Searching films that contain molybdenum for a given net spin moment per atom

Using VASP with PBEsol, the net spin moment per atom is calculated for one of 12 films that contain molybdenum after another, until one comes within 0.03 μB of 0.46 μB.

Here are the candidates together with their mean nearest-neighbour distance, as found in earlier calculations.

```
candidate         crystal structure                     film  mean nearest-neighbour distance (Å)
Nb2Mo3Si10(100)                   –   8 Å, Nb at the surface                                2.583
Mo3Si3S2O10(100)                  –   10 Å, S at the surface                                1.863
FePt2Mo(110)                 P4/mmm                    3.8 Å                                2.528
Nb3MoN4(10-10)                    –  10 Å, Mo at the surface                                2.145
V3Mo3S2O10(010)                   –   10 Å, S at the surface                                1.951
MoO2(100)                    rutile                    9.2 Å                                1.916
MnMo(010)                      Cmmm                    8.5 Å                                2.540
V3Mo3Se2O10(010)                  –  10 Å, Se at the surface                                1.978
Fe2MoB4(001)                   Immm                   18.8 Å                                1.934
FeMo(010)                      Cmme                    6.3 Å                                2.524
CrMoSn4(0001)                     –  10 Å, Mo at the surface                                2.770
Fe3Mo(0001)                P6_3/mmc                    8.1 Å                                2.443
```

In earlier results for films that contain molybdenum, the ones with a larger mean nearest-neighbour distance mostly had a larger net spin moment per atom as well. This serves as a guide for the search. The search starts with Mo3Si3S2O10(100), which gives 0.03 μB. That is too low, so the next candidate has a larger mean nearest-neighbour distance: Nb3MoN4(10-10), with 2.145 Å. It gives 0.17 μB. Drawing a straight line through the two latest results, the target should lie near a mean nearest-neighbour distance of 2.729 Å. The closest remaining candidate is CrMoSn4(0001) (2.770 Å), which yields 0.48 μB. This is the crystal that was being looked for, so the search ends here.